The aim is to find the pressure that brings the lattice parameter a of AlB2N3 (Cm) to 4.6454 Å, within a tolerance of 0.0020 Å. The calculations are carried out with rev-vdW-DF2 in Quantum ESPRESSO 7.5. The accessible settings are limited to 0, 3, 6 and 12 GPa, and the answer is therefore confined to these values.

The initial run at 6 GPa returned 4.6278 Å. The present result is too low, and because pressure usually shortens the lattice parameters, the appropriate side of the range is clear. The next run, at 0 GPa, returned 4.6462 Å. The target is thus met within the tolerance, and the search concludes. Interpolation between the runs places exactly 4.6454 Å near 0.26 GPa.